Searching films that contain oxygen for a target ionisation energy

Target: an ionisation energy of 5.8 eV, within 0.1 eV. Candidates: 11 films that contain oxygen. Method: r2SCAN in the unnamed plane-wave code, one crystal per run.

From earlier calculations, the mean nearest-neighbour distance of each candidate is already known:

\begin{tabular}{lrrr}
\hline
candidate & crystal structure & film & mean nearest-neighbour distance (Å) \\
\hline
HfCdO3(11-20) & R3c & 8.3 Å & 2.05 \\
InGaZnO4(11-20) & R3m & 6.6 Å & 1.93 \\
LaNbO4(101) & I4\_1/a & 9.7 Å & 1.95 \\
KClO3(010) & P2\_1/m & 14.0 Å & 1.74 \\
MgZn3O4(11-20) & R3m & 6.4 Å & 1.90 \\
ZnCdO2(11-20) & P3m1 & 16.8 Å & 2.00 \\
AlCuO2(10-10) & P6\_3/mmc & 9.9 Å & 1.85 \\
LaBiTeO2(100) & I4mm & 8.1 Å & 2.38 \\
CaZnO2(11-20) & R-3m & 6.4 Å & 2.08 \\
Cs2CuAuO2(010) & C2/m & 8.7 Å & 2.22 \\
SiGeO4(100) & Cmmm & 15.3 Å & 1.78 \\
\hline
\end{tabular}

Among films that contain oxygen, a larger mean nearest-neighbour distance has mostly gone with a lower ionisation energy in earlier results, and this guides which candidate to try next.

Starting with LaNbO4(101), we obtain 5.5 eV.

The result falls short, so we pick MgZn3O4(11-20), with a smaller mean nearest-neighbour distance of 1.90 Å. Its result is 5.8 eV.

This crystal meets the target of 5.8 eV within the tolerance, so it is the one we were looking for, found after two runs.